### Locating a given estimated Vickers hardness among crystals of 5 elements

To identify which of 13 crystals of 5 elements had an estimated Vickers hardness of 6.1 GPa within 0.1 GPa, the candidates were calculated individually with PET-MAD-S 1.6 in UPET. The table below gives the formation energy of every candidate, as known from previous calculations.

| candidate | structure | formation energy (eV/atom) |
|---|---|---|
| AlGa5As3PN2 | Pm | -0.293 |
| Al5In2SbAsP5 | Cm | -0.526 |
| Ga2In2Sb2AsP | Cm | -0.241 |
| Al3In3Sb2AsP3 | Amm2 | -0.397 |
| AlIn4BAs5P | Cm | -0.236 |
| Al3Ga3SbAs3P2 | Cm | -0.479 |
| AlGaInBSb4 | Cm | 0.055 |
| Al4Ga2In2As5N3 | Pm | -0.411 |
| Al5In2Sb4AsP2 | Cm | -0.346 |
| Ga2In2SbAsP2 | Cm | -0.325 |
| Ga2In4Sb3As2P | C2 | -0.287 |
| Al2In8Sb3AsP6 | Pm | -0.307 |
| Al5GaIn2As5N3 | Pm | -0.493 |

In earlier results for crystals of 5 elements, crystals whose formation energy was higher mostly had a lower estimated Vickers hardness. Candidates were chosen with this in mind.

The first calculation, for AlGaInBSb4, yielded 4.7 GPa. Being too low, the result led to the choice of AlIn4BAs5P, a crystal with a lower formation energy of -0.236 eV/atom, which yielded 4.9 GPa. To raise the result, a candidate with a lower formation energy was selected, namely Al3In3Sb2AsP3 (-0.397 eV/atom). It gave 4.8 GPa. Contrary to the rule of thumb, the calculation for Al3In3Sb2AsP3 led away from the target. The formation energy was therefore not a complete guide. As the value fell short of the target, the next candidate was Al5GaIn2As5N3, whose formation energy was lower at -0.493 eV/atom. The result was 7.2 GPa. By a linear estimate from the two latest results, the target corresponds to a formation energy of about -0.449 eV/atom. The closest remaining candidate, Al3Ga3SbAs3P2 at -0.479 eV/atom, yielded 6.1 GPa. This crystal satisfied the requirement of 6.1 GPa, and the search closed after five runs.